### Selecting by work function among films that contain arsenic

The task is to identify, from 9 films that contain arsenic, a crystal whose work function equals 3.90 eV within 0.06 eV. I proceed candidate by candidate, calculating the work function with PBE in Quantum ESPRESSO. From earlier calculations, the mean nearest-neighbour distance of each candidate is already known. I list these values in the following table.

```
candidate          crystal structure                     film  mean nearest-neighbour distance (Å)
Ba3Cd2As4(010)                  C2/m                    7.0 Å                                 2.81
Nb2AsP(010)                       Pc                    9.6 Å                                 2.52
LaZn2InAs(100)                P4/nmm                    4.7 Å                                 2.80
BaYAs(100)                    I4/mmm                    6.7 Å                                 3.15
CoPdAs(010)                     Pnma                    3.7 Å                                 2.38
BaMn2As2(101)                 I4/mmm                    7.5 Å                                 2.56
AlNi2As(010)                  Pmc2_1                    5.7 Å                                 2.36
CuAsS(010)                      Pnma                    3.8 Å                                 2.23
Sc4In2AsN5(10-10)                  –  11 Å, As at the surface                                 2.24
```

For films that contain arsenic, previous results indicate that the work function is mostly smaller when the mean nearest-neighbour distance is larger. This tells me which candidate to take next.

1. For BaYAs(100), the first candidate, I obtain 2.14 eV.
2. Too low. The next choice is therefore Nb2AsP(010), with a smaller mean nearest-neighbour distance of 2.52 Å. Its result is 3.97 eV.
3. On a linear estimate, the target corresponds to a mean nearest-neighbour distance of about 2.54 Å. Among the candidates not yet tried, BaMn2As2(101) is closest with 2.56 Å. Its result is 3.80 eV.

In all, I made three runs in this search. On the evidence of those runs and of the rule by which candidates were chosen, the crystal I was seeking should have a mean nearest-neighbour distance between 2.52 Å and 2.56 Å, but no candidate left untried lies in that interval. The closest value among my results was 3.97 eV, obtained for Nb2AsP(010).